Which strain along [001] under uniaxial stress gives Cd4SiSnO8 (I-4) a volume per atom of 14.616 Å³ within 0.005 Å³? Calculations with PBEsol in VASP answer this. Only -1.5, -0.75, 0, +0.75 and +1.5 % can be used as settings for the runs.

The search begins at 0 %, with a result of 14.640 Å³. The current value is too high. It is known that stretching a crystal usually gives it more volume. Accordingly, -0.75 % comes next and yields 14.613 Å³. The tolerance is met, and the search concludes.